## Screening films with (11-20) faces that contain phosphorus by electron affinity

Among 8 films with (11-20) faces that contain phosphorus, I looked for one with an electron affinity of 3.61 eV, within 0.03 eV, calculating one at a time with PBE in GPAW 26.7.0. For each candidate, the band gap is known from previous calculations:

| candidate | crystal structure | film | band gap (eV) |
|---|---|---|---|
| InBP2(11-20) | R3m | 3.7 Å | 1.170 |
| Al3As2P(11-20) | P3m1 | 6.0 Å | 0.357 |
| ZnSiAsP(11-20) | R3m | 3.9 Å | 0.491 |
| In4SbAsP2(11-20) | – | 9 Å, As at the surface | 0.832 |
| Al4SbAs2P(11-20) | – | 8 Å, Sb at the surface | 0.968 |
| AlGa2AsP2(11-20) | P3m1 | 3.9 Å | 1.938 |
| K2Pb2SbP(11-20) | P3m1 | 6.7 Å | 0.528 |
| Ga3As2P(11-20) | P3m1 | 3.9 Å | 1.748 |

To choose, I relied on what earlier results show for films with (11-20) faces that contain phosphorus: where the band gap is larger, the electron affinity is mostly smaller.

First up was In4SbAsP2(11-20), with a result of 4.16 eV. The value was above the target. Going to a larger band gap meant Al4SbAs2P(11-20), at 0.968 eV, which gave 4.20 eV. That moved away from the target. So for Al4SbAs2P(11-20) the band gap alone doesn't decide it. To bring the value down, I chose Ga3As2P(11-20), with a larger band gap of 1.748 eV, and it gave 3.62 eV. That puts it within the tolerance, so I stopped the search with this crystal.